### Finding the biaxial strain in the (001) plane that gives MgMn2Se3 (Cmcm) a target volume per atom

We want the volume per atom of MgMn2Se3 (Cmcm) to come to 21.22 Å³, give or take 0.09 Å³, and we look for the biaxial strain in the (001) plane that does this. Each run is a PET-OMat-S calculation in UPET 0.3.1. Keep in mind that runs are possible only at -1.5, 0, +1.5 and +3 %.

We start at 0 % and obtain 20.54 Å³. The value so far is too low. Since stretching a crystal usually gives it more volume, the next run uses +3 %, which gives 21.42 Å³.

Between 0 % and +3 % the result crosses the target, so we go to +1.5 % and obtain 20.99 Å³. The settings +1.5 % and +3 % are neighbours, and 21.22 Å³ lies between their results. Since neither is close enough, we report +3 % as the nearest, with 21.42 Å³. A straight line between the two results would give 21.22 Å³ at about +2.3 %.